The question was at which share of Sb replaced by Te the lattice parameter b of Al5GaSb6 (Cm) came to 4.3063 Å, within 0.0020 Å. This was answered by PET-OMAD-S+D3(BJ) calculations in UPET. The runs were limited to 0, 5.56, 8.33 and 16.67 %. No other settings were possible.

First run at 16.67 %: 4.3102 Å.

The first run had used a setting at one end of the range, and its result was too high. Only settings on one side were left, so 8.33 % came next. It gave 4.3020 Å.

The search stopped without success. Runs at the neighbouring settings 8.33 % and 16.67 % fell on either side of the target, 4.3063 Å, both outside the tolerance. 16.67 % was the closer, with 4.3102 Å. By linear interpolation the target corresponded to about 12.7 %.